At which biaxial strain in the (0001) plane does the minimum direct gap of MgCdGeSnO6 (R3) come to 1.016 eV, within 0.020 eV? Calculations with vdW-DF-cx in SIESTA answer this. Runs are possible at -3, -1.5, 0, +1.5 and +3 % and at no other setting.

The first run, at -1.5 %, gives 1.363 eV. This is too high, and one run alone does not show which way to go, so a second run is made at +1.5 %. It gives 1.155 eV. Drawing a straight line through the last two results gives about +3.5 % for the target. The closest setting that can be run is +3 %. It gives 1.013 eV. That is within the accepted range of the target, so the search finishes here.